Calculations with PBEsol in the unnamed code are used to determine the isotropic strain at which CaS (rock salt) attains a minimum direct gap of 3.09 eV, to within 0.01 eV. Only the settings -3, -2.5, -1.5, -1, -0.5, 0, +0.5, +1, +2, +2.5 and +3 % are open to calculation, which means that the value in question has to be located within this fixed set.

The search opens with a run at +1 %, which gives 3.06 eV. Being too low, this calls for a change of setting, but its direction cannot be told from one run. A second run at +3 % gives 3.14 eV.

The last two runs, joined by a straight line, suggest that the target is reached at about +1.75 %. We therefore take +2 %, the nearest setting, and obtain 3.10 eV. This meets the target 3.09 eV within the tolerance, which concludes the search after three runs.